## Exercise: searching crystals that contain bromine for a wanted band gap

Exercise: which of 12 crystals that contain bromine has a band gap of 3.298 eV, within 0.200 eV? The band gap is calculated with PBE+D3(BJ) in Quantum ESPRESSO 7.5, one candidate at a time. The crystal structures were relaxed beforehand with PBEsol.

Each candidate comes with a known mean atomic mass, shown in the table.

```
candidate     structure  mean atomic mass (u)
Cs2InHgBr6       P4/mmm                   106
KBrO3               R3m                    33
Cs2GePbI2Br4     I4/mmm                   112
MgHgSbBr            R3m                   107
Na3BrCl2          P-6m2                    37
Cs2GePbBr6        Fm-3m                   103
Na5BrCl4           R-3m                    34
Cd2AsBr            P3m1                    95
MgHgAsBr            R3m                    95
Cs2InAuBr6       P4/mmm                   106
K4HBr3           P4/mmm                    50
Rb2SnBr2Cl4      I4/mmm                    66
```

What do earlier results tell us? For crystals that contain bromine, the band gap is mostly smaller when the mean atomic mass is higher. We pick candidates with this in mind. We start with Na3BrCl2. The result is 3.990 eV. The result lies above the target. So we turn to K4HBr3, which has a higher mean atomic mass of 50 u. Its value is 3.295 eV. The search ends here, since this crystal is the one we looked for.